**Screening the elastic constant C33 of crystals of space group R-3m**

The question is which of 11 crystals of space group R-3m has an elastic constant C33 of 164.40 GPa, within 10.00 GPa. The elastic constant C33 is calculated with MACE-MPA-0 in MACE, one candidate at a time.

Earlier calculations provide the mean nearest-neighbour distance of all candidates, as summarized below.

```
candidate  mean nearest-neighbour distance (Å)
SrPd4O8                                  2.116
Ce2AsP                                   2.922
NbCrN2                                   2.096
Sn7Se5S2                                 2.985
ZnPb6Te7                                 3.206
Li4ZnP2                                  2.424
ZrHfO4                                   2.201
Y2Ga3N5                                  2.239
InAuS2                                   2.390
NbV4N5                                   2.053
NaPd2O3                                  2.118
```

For crystals of space group R-3m, earlier results link a larger mean nearest-neighbour distance with a lower elastic constant C33 in most cases, which indicates where to look next. The first candidate is Li4ZnP2, with an elastic constant C33 of 95.92 GPa. The next candidate, ZrHfO4, has a smaller mean nearest-neighbour distance of 2.201 Å, chosen because the last result was too low. Its result is 303.78 GPa. A linear estimate from the last two results places the target near a mean nearest-neighbour distance of 2.351 Å. The closest remaining candidate is InAuS2 (2.390 Å), which yields 215.23 GPa. The results so far, read with the rule that directed the search, narrow the mean nearest-neighbour distance of the wanted crystal to the range from 2.390 Å to 2.424 Å. No candidate not yet computed falls within it, so the search ends here after three runs. The best approach to the target of 164.40 GPa was 215.23 GPa, obtained for InAuS2.